### How we picked a crystal by its formation energy from crystals that contain aluminium

The question was which of 12 crystals that contain aluminium had a formation energy of -0.4607 eV/atom, within 0.0500 eV/atom. We calculated the formation energy one candidate at a time, with LDA in CP2K. From earlier calculations we already had the volume per atom of each candidate, listed below.

| candidate | structure | volume per atom (Å³) |
|---|---|---|
| Al2GaN3 | P3m1 | 10.524 |
| Al3GaAs2P2 | Fmm2 | 21.082 |
| Al2In2BiAs3 | Amm2 | 26.833 |
| AlGa2InP4 | Cm | 21.012 |
| AlInO3 | R3m | 11.450 |
| AlB2As3 | P-6m2 | 17.210 |
| Al2In2As3N | R3m | 21.642 |
| Al2Cu | antifluorite | 15.233 |
| AlCuO2 | P4mm | 10.055 |
| AlBPN | I2_12_12_1 | 10.946 |
| Al2Ga3InP6 | P3m1 | 20.635 |
| Al2Ga5InAs8 | Cm | 22.855 |

Earlier work on crystals that contain aluminium had shown that a larger volume per atom mostly meant a higher formation energy, so we chose accordingly.

We started with AlInO3, which gave -2.1415 eV/atom. The value was too low. Next came Al2In2BiAs3, a crystal with a larger volume per atom (26.833 Å³), and it gave -0.2144 eV/atom. Joining the last two results with a straight line, we put the target at a volume per atom of roughly 24.867 Å³. We took Al2Ga5InAs8, the closest one left at 22.855 Å³, and got -0.3485 eV/atom. Going by a straight line through the two latest results, we wanted a volume per atom near 19.527 Å³. That pointed to Al2Ga3InP6, with 20.635 Å³, which gave -0.4435 eV/atom. That matched the target of -0.4607 eV/atom, and the search ended after four runs.